I am looking for the biaxial strain in the (010) plane at which the volume per atom of Mg6ZnCdO8 (P2/m) comes to 10.04 Å³ (within 0.01 Å³), using PBEsol in Quantum ESPRESSO 7.5. I have set up calculations at 0, +0.5, +1 and +1.5 % only. Settings between these values are not possible.

At 0 % I get 9.89 Å³.

The value so far was too low. Since stretching a crystal usually gives it more volume, I moved to +0.5 %, on the side this points to, and obtained 9.96 Å³.

Fitting a line to the last two runs puts the target at about +1.07 %, so I went to +1 % as the nearest setting. It gives 10.04 Å³.

With that, the target of 10.04 Å³ is met within the tolerance, after three runs in total.